We want to find the biaxial strain in the (001) plane at which BaClF (P4/nmm) has a volume per atom of 24.416 Å³, give or take 0.020 Å³. To find it, we run PBE calculations in VASP 6.6.1. The available settings are limited to 0, +0.8, +1.6 and +2.4 %.

The first run, at 0 %, gives 23.906 Å³.

Our current value is too low, and stretching a crystal usually gives it more volume. The search therefore moves to +1.6 %, which gives 24.241 Å³.

Drawing a straight line through the last two results, we expect the target near +2.44 %. We take the closest available setting, +2.4 %, and get 24.405 Å³.

The result is close enough to the target, so we are done after three runs.

Here is a summary of all the runs above, kept in the order in which they were carried out.

\begin{tabular}{lr}
\hline
strain (\%) & volume per atom (Å³) \\
\hline
0 & 23.906 \\
1.6 & 24.241 \\
2.4 & 24.405 \\
\hline
\end{tabular}